# Thickness of a film with (100) faces as a handle on the electron affinity of MgGeO3 (C2/m)

Here's a search for the thickness of a film with (100) faces at which MgGeO3 (C2/m) has an electron affinity of 4.80 eV (tolerance 0.01 eV). All runs are LDA, done in CP2K 2026.2. Structural relaxation was done separately, with PBEsol, before any of these values were calculated. For reference, the setup only allows runs at 5.3, 10.7, 16 and 21.3 Å.

The first setting tried is 10.7 Å, which gives 4.92 eV.

That's too high, and from one run there's no telling which way to go, so the second run is at 5.3 Å. It gives 4.97 eV.

That went the wrong way, so the next setting is 16 Å, on the opposite side. It comes out at 4.85 eV.

Still not there, though the change went the right way. The next run, at 21.3 Å, gives 4.80 eV.

This one is inside the tolerance, which ends the search.